## Adjusting biaxial strain in the (0001) plane to obtain a given mean nearest-neighbour distance for SiC (P6_3mc)

Using LAMMPS with Tersoff, I determine at which biaxial strain in the (0001) plane the mean nearest-neighbour distance of SiC (P6_3mc) is 1.8917 Å, to within 0.0007 Å. My calculations are restricted to the settings 0, +1.5, +3 and +4.5 %, so I cannot evaluate any value in between.

At 0 %, the first calculation yields 1.8876 Å.

The last run left the value too low. Given that stretching a crystal usually moves its atoms apart, the next setting should be +3 %. With it I get 1.8966 Å.

I estimate the target at about +1.4 % with a straight line through the previous two runs. Running at +1.5 %, the nearest setting, I obtain 1.8922 Å.

That meets the target of 1.8917 Å within the tolerance, and the search ends after three runs.